### Target minimum direct gap of InP (zinc blende): scan over shear strain between [110] and [001]

This search looked for the shear strain between [110] and [001] at which InP (zinc blende) had a minimum direct gap of 0.59 eV, within 0.01 eV. All runs used WC in SIESTA. Only the settings 0, +1.2, +2.4 and +3.6 % were accessible to the calculations.

The first run, at 0 %, gave 0.63 eV. The first result, obtained at the end of the available range, was too high. Only one direction was left to search, and +2.4 % was tried next. It gave 0.55 eV. The last two runs, joined by a straight line, pointed to about +1.2 %. The next run was therefore made at +1.2 %, the nearest available setting, and gave 0.59 eV. That result was close enough to 0.59 eV, so the search stopped after three runs.

The following table records every run, in the sequence in which it was done.

```
strain (%)  minimum direct gap (eV)
0                              0.63
2.4                            0.55
1.2                            0.59
```